Calculations with PBEsol in GPAW were run on one candidate at a time to find which of 10 crystals of four elements had a net spin moment per atom of 0.221 μB, within 0.020 μB. Before these calculations, the structures had been relaxed with LDA. Values of density of states near the Fermi level for each candidate, taken from earlier calculations, were as follows.

| candidate | structure | DOS within 0.2 eV of the Fermi level (states/eV per atom) |
|---|---|---|
| ZnCu2SnO4 | P-3m1 | 0.56 |
| AlFeBi2O6 | I4/m | 0.48 |
| VCu2BrN2 | P-6m2 | 0.71 |
| La2AlFeO6 | P4/mmm | 0.31 |
| Fe2Pd4SiGe | P4/mmm | 0.98 |
| Cs2TlNiF6 | Fm-3m | 0.22 |
| CsTiSeS | Pmm2 | 0.72 |
| AlRuBi2O6 | I4/m | 0.47 |
| TiFeCoRe | P4mm | 1.24 |
| KTiSeS | Pmm2 | 0.66 |

The choice was guided by earlier results for crystals of four elements: in most of them, a higher density of states near the Fermi level came with a larger net spin moment per atom. Starting with Fe2Pd4SiGe, the result was 0.727 μB. To bring the value down toward the target, La2AlFeO6 was taken next for its lower density of states near the Fermi level of 0.31 states/eV per atom. The result was 0.125 μB. A straight line through the last two results gave about 0.42 states/eV per atom for the density of states near the Fermi level at the target. The candidate left closest to this was AlRuBi2O6, at 0.47 states/eV per atom, and it gave 0.104 μB. The result for AlRuBi2O6 moved away from the target, against the rule of thumb, so density of states near the Fermi level was not all that counted. The search continued. Being too low, the value called for a crystal with a higher density of states near the Fermi level. KTiSeS, at 0.66 states/eV per atom, was chosen and gave 0.237 μB. This crystal was within the tolerance of the target, and the search ended after four runs.